At which biaxial strain in the (010) plane does the in-plane stress of YSc6N7 (C2/m) reach -9.7 GPa, within 0.9 GPa? I answer this with PBE calculations in SIESTA. You can choose among -2, -1, +1 and +2 %, since these are the settings at which runs can be done.

Starting at +1 %, I obtain 4.2 GPa. The value so far is too high. Since more stretching needs more tensile stress, I know which side to search on, and I try -2 % next. It gives -9.3 GPa. This meets the target of -9.7 GPa within the tolerance, and the search stops.